Selection of a crystal with a required density from crystals of space group Cmmm that contain platinum

The aim is to identify, among 13 crystals of space group Cmmm that contain platinum, one whose density equals 13.4 g/cm³ within 0.5 g/cm³. Each candidate is calculated separately in VASP 6.6.1 using PBEsol.

The table below gives the known mean atomic mass for every candidate.

```
candidate   mean atomic mass (u)
Mn3Zn4Pt                    77.7
Al4CuPt2Ir                  94.2
La4CuPtO8                   67.3
CdPt3O6                     79.4
Ni2PdPt                    104.7
PtIr7                      192.6
Al4CuAgPt2                  83.7
CoNi2Pt                     92.8
PtRuS4                      70.7
Fe2Ni5Pt                    75.0
LaCuPt4                    163.8
CrPt5                      171.2
Mn2Ni5Pt                    74.8
```

Earlier results for crystals of space group Cmmm that contain platinum show that those with a higher mean atomic mass mostly have a higher density. This trend guides the choice of the next candidate. The initial calculation, for Al4CuPt2Ir, returns 11.4 g/cm³. Too low. The search turns to LaCuPt4, whose mean atomic mass of 163.8 u is higher, and finds 15.5 g/cm³. That is too high, so the next candidate has a lower mean atomic mass: Ni2PdPt, at 104.7 u. It gives 13.7 g/cm³. The deviation from the target is within the tolerance, which identifies this crystal as the one sought.